Among 13 carbon-doped crystals, one is sought whose change in volume per atom equals 0.829 % within 0.200 %. Each candidate is calculated in turn with PBE in GPAW.

From earlier calculations, the distance to the site's neighbours is known for every candidate. The values are shown below.

| candidate | crystal structure | defect | mean distance to neighbours (Å) |
|---|---|---|---|
| AlIn2AsP2 | P3m1 | C-doped, cell of 24 atoms | 2.175 |
| Si3N4 | I-43d | C-doped, cell of 28 atoms | 1.834 |
| Al5AsP4 | R3m | C-doped, cell of 30 atoms | 2.017 |
| BaSi6N8 | Imm2 | C-doped, cell of 30 atoms | 1.777 |
| Si2GeN4 | I-42d | C-doped, cell of 28 atoms | 1.865 |
| Si3Ge | Imm2 | C-doped, cell of 32 atoms | 2.056 |
| Si3Ge3N8 | R3 | C-doped, cell of 28 atoms | 1.881 |
| Si2Ge3Sn | Imm2 | C-doped, +2.4% biaxial strain in the (001) plane, cell of 30 atoms | 2.156 |
| Si | diamond | C-doped, cell of 54 atoms | 2.045 |
| ZrN | rock salt | C-doped, cell of 32 atoms | 2.282 |
| NaH2N | Fddd | C-doped, cell of 32 atoms | 1.120 |
| Ge5SnN8 | R-3m | C-doped, cell of 28 atoms | 2.065 |
| SiGe3 | P3m1 | C-doped, cell of 32 atoms | 2.156 |

Among carbon-doped crystals, a larger distance to the site's neighbours has mostly gone with a smaller change in volume per atom in earlier results, and the search makes use of this.

The calculation for C-doped ZrN, the first candidate, gives 0.488 %. Because the last result is too low, the search moves to a crystal with a smaller distance to the site's neighbours, namely C-doped AlIn2AsP2 (2.175 Å). The result is -3.737 %. Here the rule of thumb fails: C-doped AlIn2AsP2 moves the result away from the target. The distance to the site's neighbours alone cannot predict the outcome, so the search proceeds. Since the result is below the target, a crystal with a smaller distance to the site's neighbours is chosen next. This is C-doped BaSi6N8, whose distance to the site's neighbours is 1.777 Å, and its result is 0.907 %. This crystal meets the target of 0.829 % within the tolerance, and the search ends after three runs.